### Co4Ni5Cu3 (Pmm2): setting the mean nearest-neighbour distance by changing the pressure

This search looks for the pressure at which the mean nearest-neighbour distance of Co4Ni5Cu3 (Pmm2) comes to 2.428 Å, within 0.004 Å. Each run uses SevenNet-0 in SevenNet. Only the values 0, 5, 10, 15 and 20 GPa can be sampled in the calculations.

At 0 GPa, the first run gives 2.486 Å.
The value is too high at this point. We moved to 10 GPa, since pressure usually brings the atoms closer together. The new value is 2.436 Å.
The direction was right, but the step was too small. A run further on, at 15 GPa, gives 2.416 Å.
The search stops here with no result within the tolerance. The neighbouring settings 10 GPa and 15 GPa bracket the target of 2.428 Å. The closer one is 10 GPa, at 2.436 Å. A linear estimate between them puts the target at about 12.0 GPa.